### Matching a target substitution energy within a set of aluminium-doped crystals

The target is a substitution energy of -1.9 eV ± 0.1 eV. Among 11 aluminium-doped crystals, candidates are calculated one by one using SevenNet-0 (SevenNet 0.13.0). The change in volume per atom of the candidates, known from previous calculations, is listed below.

| candidate | crystal structure | defect | change in volume (%) |
|---|---|---|---|
| PdPt3Si3Ge | Pm | Al-doped, cell of 32 atoms | 0.1 |
| Mg2SiSnN4 | I-4 | Al-doped, cell of 32 atoms | -2.2 |
| BeCo | CsCl type | Al-doped, cell of 32 atoms | 2.4 |
| Si7C | R3 | Al-doped, cell of 32 atoms | 1.1 |
| CoNi3Si4 | Pm | Al-doped, +2% biaxial strain in the (100) plane, cell of 32 atoms | 1.3 |
| Ca2Mg3Si | R-3m | Al-doped, cell of 24 atoms | 1.4 |
| Zn3SeS2 | R3 | Al-doped, cell of 24 atoms | 0.5 |
| ZrHfGe2O8 | I-4m2 | Al-doped, cell of 36 atoms | -0.1 |
| Si3Ge3N8 | Imm2 | Al-doped, cell of 28 atoms | 0.2 |
| CdHgTeSe | P3m1 | Al-doped, cell of 36 atoms | -0.9 |
| Si7Ge | R3m | Al-doped, cell of 32 atoms | 0.4 |

Among aluminium-doped crystals, previous calculations indicate that those with a larger change in volume per atom mostly have a higher substitution energy, which is used to select the next candidate.

The first calculation, for Al-doped PdPt3Si3Ge, yields -0.8 eV. The next candidate, Al-doped CdHgTeSe, has a smaller change in volume per atom of -0.9 %, chosen because the last result was too high. Its result is -0.5 eV. The rule of thumb fails for Al-doped CdHgTeSe, showing that change in volume per atom is an incomplete guide. Further candidates are evaluated. Since the result is too high, the next candidate has a smaller change in volume per atom. Al-doped Mg2SiSnN4, with -2.2 %, gives -1.9 eV. With this result, the crystal matching the target of -1.9 eV is found.